Which of these 10 crystals of space group Pmm2 has a Debye temperature of 325.6 K, within 10.0 K? I calculate the Debye temperature one candidate at a time, with PBE in VASP 6.6.1. Known volumes per atom of the candidates, from earlier calculations:

| candidate | volume per atom (Å³) |
|---|---|
| Al3BAs2P2 | 19.68 |
| CsRbNa4B2O6 | 14.68 |
| CaCdPCl | 24.32 |
| SrCdPCl | 27.25 |
| Al3InSb2As2 | 28.16 |
| AlGaBiP | 26.48 |
| ZnCdHg2SeS3 | 25.72 |
| Sr2Li2AsP | 23.53 |
| BaSrTiSnO6 | 13.64 |
| MgCdPCl | 27.17 |

Previous results for crystals of space group Pmm2 link volume per atom and Debye temperature. Those with a larger volume per atom mostly have a lower Debye temperature, and I choose on that basis. First candidate: AlGaBiP. Result: 262.3 K. Too low a result was obtained, and the next candidate, Sr2Li2AsP, was picked for its smaller volume per atom of 23.53 Å³. Its result is 326.6 K. This crystal meets the target. Done after two runs.